Using PET-OMAD-S in UPET, the mean nearest-neighbour distance was computed candidate by candidate to find, among 10 crystals that contain lead, one at 2.612 Å within 0.030 Å.

The previously known mean atomic mass of the candidates is tabulated below.

```
candidate,structure,mean atomic mass (u)
SiPb,NiAs type,117.64
Cu2PbAsP,P4mm,88.04
PbSnS2,P4/nmm,97.51
Li2PbBiP,P4mm,92.21
CaTi2PbO6,P4mm,43.90
WPb3S6,Fm-3m,99.78
ZnPbTe2,I4/mcm,131.94
SiSn2Pb,P3m1,118.18
GePb,zinc blende,139.91
Nb3SnPb2O9,P-3m1,63.72
```

Previous results on crystals that contain lead showed the mean atomic mass and the mean nearest-neighbour distance mostly rising together, those with a higher mean atomic mass having a larger mean nearest-neighbour distance. This guided the search.

The first candidate was ZnPbTe2, with a calculated mean nearest-neighbour distance of 2.854 Å.

This result was too high, so a crystal with a lower mean atomic mass was taken next: WPb3S6, with 99.78 u, gave 2.615 Å.

This value fell within the tolerance, so the crystal was accepted and the search was concluded.